## YCl (single layer): density of states near the Fermi level against biaxial strain in its plane

This run series determines the biaxial strain in its plane at which the density of states near the Fermi level of YCl (single layer) reaches 1.45 states/eV per atom, within 0.02 states/eV per atom. Each run is a PBE+SOC calculation in FLEUR. The crystal structures were relaxed beforehand with PBEsol. Runs are possible only at the following settings: -1.2, 0, +1.2 and +2.4 %.

The first run is at 0 %. It gives 1.57 states/eV per atom. The target is lower than this result. A second point is needed to find the direction. At −1.2 %, the value is 1.45 states/eV per atom. The result is close enough to the target. The search finishes after two runs.